## Finding the biaxial strain in the (0001) plane that gives Re (hcp) a chosen density of states near the Fermi level

We want the density of states near the Fermi level of Re (hcp) to come to 0.723 states/eV per atom, give or take 0.007 states/eV per atom, by changing the biaxial strain in the (0001) plane. Each run is a calculation with r2SCAN in the unnamed code. Only the following settings are available for runs: -2.4, -1.2, 0, +1.2 and +2.4 %.

The first run, at 0 %, gives 0.741 states/eV per atom. The value is above the target. With only one run we do not yet know the direction, so we try +2.4 % and obtain 0.883 states/eV per atom.

Wrong direction. A run at -1.2 %, on the other side, yields 0.704 states/eV per atom. The available settings -1.2 % and 0 % are neighbours, and the target of 0.723 states/eV per atom lies between their results, yet neither result is within the tolerance. The closest of the two is 0 %, with 0.741 states/eV per atom. A straight line between the two results reaches the target at about -0.6 %.